### Locating a wanted minimum direct gap among crystals of four elements

Here the question is which of 12 crystals of four elements reaches a minimum direct gap of 0.9 eV, within 0.2 eV. We answer it by calculating one candidate after another with HSE06@PBE in GPAW. Before these calculations, the crystal structures had been relaxed with r2SCAN.

The following table gives the known mean atomic mass of all candidates.

| candidate | structure | mean atomic mass (u) |
|---|---|---|
| LaNbPb2O6 | Pmm2 | 74.2 |
| Ge8Te3Se2S3 | C2/m | 76.1 |
| Sr2HfSiO6 | Fm-3m | 47.8 |
| ZrSi5Ge2C4 | R3 | 35.4 |
| Mg2SiGeO6 | Cc | 24.5 |
| ZrHf2GeO8 | P2/m | 54.1 |
| LiZr2AlO6 | Pmm2 | 31.2 |
| Hf2SiSnO8 | I-4m2 | 52.6 |
| ZnCdHgTe3 | Cm | 126.9 |
| SrCaZr2O6 | P4/mmm | 40.6 |
| K3SeO4F | I4/mcm | 31.0 |
| LaYIn2O6 | P3m1 | 55.3 |

For crystals of four elements, earlier results link a higher mean atomic mass to a smaller minimum direct gap in most cases, and the search relies on this link.

1. The first candidate is SrCaZr2O6, and its minimum direct gap is 5.6 eV.
2. Too high, so we pick a crystal with a higher mean atomic mass. The choice is ZnCdHgTe3, at 126.9 u, which gives 1.0 eV.

This meets the target of 0.9 eV, so this crystal is the one sought.